One of 10 crystals of two elements is wanted with a density of 10.008 g/cm³, within 0.300 g/cm³. Candidates are calculated one at a time with PBE, using the unnamed plane-wave code.

The table below lists the mean atomic mass of each candidate, which is already known.

| candidate | structure | mean atomic mass (u) |
|---|---|---|
| Cd2C | P6mm | 79 |
| Pd2Re | rutile | 133 |
| LiS2 | fluorite | 24 |
| Al3Pt | P6/mmm | 69 |
| SbSe5 | R3m | 86 |
| RbH2 | P1 | 29 |
| Ni3Cu | P-6m2 | 60 |
| PtSb2 | fluorite | 146 |
| Al3N | Aem2 | 24 |
| AuBi | zinc blende | 203 |

The choice is guided by a trend seen in earlier results for crystals of two elements: those with a higher mean atomic mass mostly have a higher density as well. The calculation begins with LiS2 and returns 2.410 g/cm³. The result falls short, which calls for a crystal with a higher mean atomic mass. The choice falls on PtSb2, at 146 u, and the calculation gives 9.937 g/cm³. That is within the tolerance, so this crystal is the one the search was looking for, found after two runs.